**Determination of the thickness of a film with (311) faces at which Ag (fcc) attains a specified mean nearest-neighbour distance**

This entry documents a search for the thickness of a film with (311) faces at which Ag (fcc) attains a mean nearest-neighbour distance of 2.849 Å (tolerance 0.003 Å), using PET-MAD-S 1.6 in UPET. The search is restricted to the computed settings, namely 4.9, 7.3, 9.8 and 12.2 Å.

Starting at 9.8 Å, the value obtained is 2.839 Å. As the result falls short of the target and its dependence is not yet known, a further run is made at 7.3 Å. It gives 2.830 Å. As the previous step increased the distance from the target, the next run is at 12.2 Å, on the opposite side. It yields 2.850 Å. This value lies within the tolerance of the target, and the search stops after three runs.